Which of 12 crystals of space group I-42d reaches a band gap of 7.1 eV, within 0.2 eV? We answer this with r2SCAN in VASP 6.6.1, calculating one candidate at a time.

The table below shows the formation energy of each candidate, as found in earlier calculations.

```
candidate	formation energy (eV/atom)
CdSnP2	-0.17
MgSiAs2	-0.42
InAlN2	-0.87
SrGeH2O4	-2.00
MgGeAs2	-0.37
MgSiP2	-0.53
BeGeN2	-0.80
Al2TeC	-0.29
NaBO2	-2.40
LiGaSe2	-1.07
MgSnAs2	-0.42
ZnCuO2	-1.06
```

The search draws on a trend from earlier results: crystals of space group I-42d with a higher formation energy mostly have a smaller band gap.

1. SrGeH2O4 comes first and gives a band gap of 4.9 eV.
2. Since the value is too low, we move to a lower formation energy and calculate NaBO2 (-2.40 eV/atom), which yields 7.1 eV.

This is the crystal the search looks for, so the search stops.